Looking for the shear strain between [110] and [001] that puts the minimum direct gap of CaO (rock salt) at 5.662 eV to within 0.006 eV, using HSE06 calculations in the unnamed plane-wave code. The available settings are limited to 0, +1.8, +3.6 and +5.4 %, and the answer must be sought among these.

Run 1 at 0 % gives 5.733 eV.

Since the first run already used an extreme setting and its value was too high, the search can only move one way. +1.8 % is next and gives 5.700 eV.

Drawing a straight line through the last two points puts the target near +3.9 %. So next is +3.6 %: 5.663 eV.

That is within the tolerance, so the search stops here after three runs.